# The strain along [001] under uniaxial stress at which CsPH2O4 (P2_1/m) reaches a target mean nearest-neighbour distance

The aim is to find the strain along [001] under uniaxial stress that brings the mean nearest-neighbour distance of CsPH2O4 (P2_1/m) to 1.4719 Å within 0.0001 Å. We calculate this with PBEsol in the unnamed code. We compute this quantity only at -4.5, -3, -1.5 and 0 %.

The search begins at 0 %, which yields 1.4722 Å.

So far the value is too high. The known trend that stretching a crystal usually moves its atoms apart points toward −1.5 %, and the run there produces 1.4719 Å. The result meets the tolerance, and no further runs are needed.